This memo describes a search for the strain along [001] under uniaxial stress at which Fe3Co4Pt (Cmmm) has a transverse strain of 1.03 %, within 0.09 %. Each run is a calculation with MACE-MPA-0 in MACE. The available settings are limited to -2.4, -1.2, +1.2 and +2.4 %, and no runs are possible between or beyond them.

A first run at -1.2 % gives 0.47 %. With the result too low, the choice of the next setting follows from the fact that a crystal that is stretched in one direction usually shrinks across it. Running -2.4 % gives 1.00 %. With this result inside the tolerance, the search for 1.03 % is complete after two runs.